**Finding the pressure that gives a target lattice parameter c for K2CuAs (Cmcm)**

Target: lattice parameter c of K2CuAs (Cmcm) equal to 5.6833 Å within 0.0200 Å, varying pressure. Method PBE, code GPAW. The setting can only take the values 0, 1.5, 3 and 4.5 GPa.

At 1.5 GPa the result is 5.7913 Å. The value so far is too high. Since pressure usually shortens the lattice parameters, the next setting to try is 3 GPa, which gives 5.6704 Å. This meets the target within the tolerance. Total: two runs.